# Finding a crystal with a given mean nearest-neighbour distance among crystals of three elements

Using Quantum ESPRESSO 7.5 with PBEsol, the mean nearest-neighbour distance was computed candidate by candidate to find which of 14 crystals of three elements comes to 2.53 Å within 0.04 Å. For each candidate, the known mean atomic mass is given in the following table.

```
candidate         structure  mean atomic mass (u)
CsSrF3                 R-3c                 55.50
LaZnTl             P6_3/mmc                136.22
Fe3Ni3C2                 C2                 45.95
GaGeN2             P6_3/mmc                 42.59
TiZn2Co             Heusler                 59.39
Ga2FeO4              spinel                 37.04
KZnF3      cubic perovskite                 32.29
TiCrN2               P4/mmm                 31.97
Ge3SnSe4               Cmmm                 81.56
NiPd2Si6               Immm                 48.89
BaPb3Te4              Pm-3m                158.67
Ba2SO                    Cc                 80.68
Cu3AsS4               P-43m                 49.23
GaAlN2                 P3m1                 31.18
```

Since, for crystals of three elements, a higher mean atomic mass has mostly been found together with a larger mean nearest-neighbour distance, this trend served as a guide for the choice.

The first candidate is LaZnTl, with a calculated mean nearest-neighbour distance of 2.94 Å.

The value lies above the target. The search therefore moves to Ge3SnSe4, whose mean atomic mass of 81.56 u is lower, and obtains 2.79 Å.

As the value is above the target, CsSrF3 is chosen next for its lower mean atomic mass of 55.50 u, and it gives 2.51 Å.

Hence this crystal is the one being looked for, and no further candidates need to be examined.